Calculations with PBE in VASP are used to find out at which biaxial strain in the (010) plane the minimum direct gap of AlGaO3 (Cm) equals 3.207 eV, to within 0.010 eV. No run can be made at settings other than -3, -2, -1 and 0 %.

At -2 %, the first calculation gives 3.282 eV. That is higher than needed. To find out which way to go, a second run is made at 0 %, with the result 3.106 eV. From the last two runs, a linear estimate puts the target at about -1.1 %. The run is made at -1 %, the nearest available setting, and gives 3.202 eV. This value matches 3.207 eV within the tolerance, which ends the search.

All of the runs from the steps above are collected here in the order they were carried out.

| strain (%) | minimum direct gap (eV) |
|---|---|
| -2 | 3.282 |
| 0 | 3.106 |
| -1 | 3.202 |